We want the electronic permittivity of Li2TaSbO6 (R3) to come to 4.573, give or take 0.004, and we look for the pressure that does this. Each run is a PBE calculation in VASP 6.6.1. Our choice is restricted to 0, 3, 6, 9 and 12 GPa, because these are the only settings at which a run can be done.

We begin with 0 GPa, which gives 4.645. The first run used a setting at one end of the range, and its value came out too high. That leaves only settings on one side, so the next run uses 6 GPa, which gives 4.591. From the last two runs, a straight line suggests 8.0 GPa. We take the nearest available setting, 9 GPa, and obtain 4.571. That is within the tolerance, and the search ends here.

The table below lists every run described above, in the order in which it was made.

| pressure (GPa) | electronic relative permittivity |
|---|---|
| 0 | 4.645 |
| 6 | 4.591 |
| 9 | 4.571 |